Which of these 14 films with (001) faces has an electron affinity of 2.45 eV, within 0.10 eV? We calculate the electron affinity with PBEsol in GPAW, one candidate at a time. Earlier calculations provide the band gap for all candidates, listed here.

```
candidate,crystal structure,film,band gap (eV)
Hf3V2O10(001),–,"8 Å, V at the surface",0.683
LiCl(001),rock salt,7.6 Å,5.811
Ta2VN5(001),–,"10 Å, V at the surface",0.925
HfO2(001),I4_1/amd,13.1 Å,3.471
BiS2(001),C2/m,13.2 Å,1.031
ZrTiO4(001),C2/m,13.0 Å,3.092
ScAlN2(001),I4_1/amd,6.3 Å,1.445
Sn3S2O4(001),–,"8 Å, S at the surface",0.817
BaLaYHfO6(001),–,"9 Å, Y at the surface",3.327
HfTiO4(001),–,"7 Å, O at the surface",3.079
Si(001),diamond,"16.3 Å, H-capped",0.801
SiO2(001),P4_12_12,5.2 Å,3.299
ZrO2(001),P4_2/mnm,4.8 Å,2.500
CsAgCl2(001),–,"14 Å, Ag at the surface",2.136
```

Earlier results for films with (001) faces suggest a trend: a larger band gap usually comes with a smaller electron affinity. The choice of candidates follows this trend. The search starts at Sn3S2O4(001), and the electron affinity we obtain is 5.77 eV. To bring the result down, we pick a crystal with a larger band gap, namely HfO2(001) at 3.471 eV. The calculation gives 2.48 eV. So this crystal fits the target within the tolerance, and we stop here.